**Finding a crystal with the wanted density among crystals that contain tellurium**

Goal: find which of 12 crystals that contain tellurium comes to a density of 8.503 g/cm³, within 0.200 g/cm³. I ran PBE in the unnamed code, one candidate after another. Known mean atomic mass of the candidates:

```
candidate,mean atomic mass (u)
Ge2Te3O (P6/mmm),91
Bi6Te (P6/mmm),197
BaTe (CsCl type),132
Zn3CdTe4 (P-4m2),102
TiTe2 (P6_3/mmc),101
Be4TeSe3 (Pmn2_1),50
BiTe3 (Cu3Au type),148
Mg3Te2 (P-3m1),66
SrTe7 (R-3m),123
Be2CdTe3 (P3m1),86
BiTe3 (R-3m),148
GaWTe3 (P4/mmm),127
```

For crystals that contain tellurium, earlier results point to a pattern: a higher mean atomic mass usually comes with a higher density. That is what I went by here.

1. The search starts at TiTe2, whose density is 6.969 g/cm³.
2. To bring the value up I chose BaTe, with a higher mean atomic mass (132 u). It gives 5.752 g/cm³.
3. BaTe broke the rule of thumb, moving away from the target, so mean atomic mass is only a rough guide. The search continued. Since the result is below the target, I picked Bi6Te, with a higher mean atomic mass of 197 u. Its result is 9.563 g/cm³.
4. Since the result is above the target, I picked BiTe3 (Cu3Au type), with a lower mean atomic mass of 148 u. Its result is 8.365 g/cm³.

This is the crystal I was looking for, so the search ends here.